Let's find which pressure brings the lattice parameter a of AlGaSbAs (P3m1) to 4.165 Å, within 0.002 Å. The calculations use CHGNet 0.3.0 in the chgnet package. Runs exist for 0, 0.5, 1 and 1.5 GPa. Those are the only settings we can pick from.

At 0 GPa, the first calculation comes out at 4.185 Å. The value so far is too high. We know that pressure usually shortens the lattice parameters, so the next setting should lie on the side that corrects this. That points to 0.5 GPa, which gives 4.173 Å. If we draw a straight line through the last two runs, it reaches the target at about 0.83 GPa. The nearest setting we can use is 1 GPa, and that gives 4.164 Å. This result is within the tolerance, which ends the search.